The question is at which pressure the mean nearest-neighbour distance of NbB2 (P6/mmm) comes to 2.0007 Å, within 0.0010 Å. The runs use PBE in Quantum ESPRESSO 7.5. The available settings are 0, 2.5, 5 and 10 GPa. No other setting can be run.

Run 1 is at 0 GPa. It gives 2.0114 Å.

The value is too high. We know that pressure usually brings the atoms closer together. So we move to 2.5 GPa. The result is 2.0059 Å.

Drawing a straight line through the last two results points to about 4.9 GPa. The next run is at 5 GPa, the nearest possible. It gives 2.0006 Å.

This is close enough. The search stops.

The table gives every run in sequence.

| pressure (GPa) | mean nearest-neighbour distance (Å) |
|---|---|
| 0 | 2.0114 |
| 2.5 | 2.0059 |
| 5 | 2.0006 |